# Zn3HgTe2Se2 (P3m1): adjusting biaxial strain in the (0001) plane to reach a chosen mean nearest-neighbour distance

Task for Zn3HgTe2Se2 (P3m1): tune the biaxial strain in the (0001) plane until the mean nearest-neighbour distance hits 2.6077 Å, within 0.0030 Å. All runs use PBE in Quantum ESPRESSO 7.5. We can run the calculations only at -3, -1.5, 0, +1.5 and +3 %.

We begin with -3 %, which yields 2.5667 Å. So far the value is too low, and stretching a crystal usually moves its atoms apart. This points to 0 % as the next setting. It gives 2.5941 Å. The linear estimate from the last two runs points to +1.5 %. We run at +1.5 %, the closest setting we have, and get 2.6080 Å. That is within the tolerance. The search takes three runs in total.

The following table collects the runs above in chronological order.

| strain (%) | mean nearest-neighbour distance (Å) |
|---|---|
| -3 | 2.5667 |
| 0 | 2.5941 |
| 1.5 | 2.6080 |